The search covers 15 crystals of space group R-3m. The goal is a minimum direct gap of 2.92 eV, within 0.10 eV. Each candidate is calculated in turn with PBE in CP2K 2026.2. Earlier calculations provide the formation energy of every candidate. The table shows them.

| candidate | formation energy (eV/atom) |
|---|---|
| Li6BiSb | −0.600 |
| Li4PdPtF12 | −1.914 |
| MgPb3Se4 | −0.702 |
| TiSiO4 | −2.789 |
| Cs2LiScCl6 | −2.156 |
| Sc2Hf2InN5 | −1.534 |
| BaHgO2 | −1.609 |
| Y3InN4 | −1.238 |
| K2ICl | −1.790 |
| KBiO2 | −1.286 |
| SrPb3Se2S2 | −0.911 |
| BaPb3Se2S2 | −0.903 |
| Sc2AlInN4 | −1.140 |
| SrLi4P2 | −0.856 |
| Y2ScInN4 | −1.290 |

Earlier results for crystals of space group R-3m show that a higher formation energy mostly goes with a smaller minimum direct gap. This guides the choice among the candidates. The search starts with TiSiO4, whose minimum direct gap is 3.24 eV. That is too high. The next candidate has a higher formation energy. It is Cs2LiScCl6, at −2.156 eV/atom, and it gives 3.78 eV. The result for Cs2LiScCl6 moved away from the target, against the rule of thumb. So the formation energy is not all that counts. The search goes on. Since the value exceeds the target, the next candidate should have a higher formation energy. This is BaHgO2, at −1.609 eV/atom, which yields 2.87 eV. This crystal is the one sought. No further candidates need checking.